The task is to find, among 10 crystals of space group Fm-3m that contain oxygen, one with a lattice parameter a of 7.9073 Å (within 0.0200 Å). Candidates are calculated one by one using RPBE in VASP. Already known for all candidates is the mean atomic mass, listed below.

```
candidate  mean atomic mass (u)
Ba2YNbO6                  55.25
LaYTi2O6                  41.95
BaSrZr2O6                 50.34
BaSrTi2O6                 41.67
SrMgTi2O6                 30.37
Sr2CuWO6                  51.86
Ba2TaAlO6                 57.86
BaSrHf2O6                 67.79
SrCaTi2O6                 31.94
SrTi2PbO6                 48.65
```

We can use a trend seen before in crystals of space group Fm-3m that contain oxygen: a higher mean atomic mass mostly comes with a larger lattice parameter a. It points to the next candidate. For BaSrTi2O6, the first candidate, the calculation gives 8.0417 Å. The result is too high. We move to SrCaTi2O6, whose mean atomic mass is lower at 31.94 u, and get 7.9009 Å. That fits the target of 7.9073 Å. The crystal is found after two runs.